Finding a crystal among crystals that contain mercury that has the wanted maximum zone-centre phonon frequency without LO shift

We looked for a crystal with a maximum zone-centre phonon frequency without LO shift of 252.3 cm⁻¹, give or take 10.0 cm⁻¹, among 11 crystals that contain mercury. Candidates were calculated one by one with PET-MAD-S 1.6+D3(BJ) in UPET. The table below lists the mean nearest-neighbour distance of each candidate, as found in earlier calculations.

| candidate | mean nearest-neighbour distance (Å) |
|---|---|
| ZnHgAsI (P3m1) | 2.5943 |
| HgPbSe2 (P3m1) | 2.7349 |
| Cd4HgTe4Se (Imm2) | 2.7519 |
| Hg7Se3S4 (R3m) | 2.5869 |
| Zn2Hg2SeS3 (R3m) | 2.4257 |
| Li2MgHgF6 (P4/mmm) | 2.1233 |
| Zn5Hg2Te6Se (Imm2) | 2.6080 |
| Zn2BeHg3Se6 (Cm) | 2.4256 |
| Cd3Hg2Te5 (R3m) | 2.8209 |
| MgHg3Te4 (P-43m) | 2.8007 |
| HgTe (wurtzite) | 2.8251 |

For crystals that contain mercury, earlier results point to a rule: a larger mean nearest-neighbour distance usually means a lower maximum zone-centre phonon frequency without LO shift. That guides the choice of candidates.

Starting with Zn2BeHg3Se6, we get 478.1 cm⁻¹. The result is above the target, so the next candidate should have a larger mean nearest-neighbour distance. Cd4HgTe4Se, with 2.7519 Å, comes out at 180.7 cm⁻¹. The last two results, joined by a straight line, point to a mean nearest-neighbour distance near 2.6733 Å. Of the remaining crystals, HgPbSe2 fits best (2.7349 Å). Its result is 172.0 cm⁻¹. With HgPbSe2, the result moved away from the target instead of toward it. The mean nearest-neighbour distance isn't all that counts, so we go on with the search. Since that is too low, we pick ZnHgAsI, whose mean nearest-neighbour distance is smaller at 2.5943 Å. Its result is 249.3 cm⁻¹. This is the crystal the search was after, found after four runs.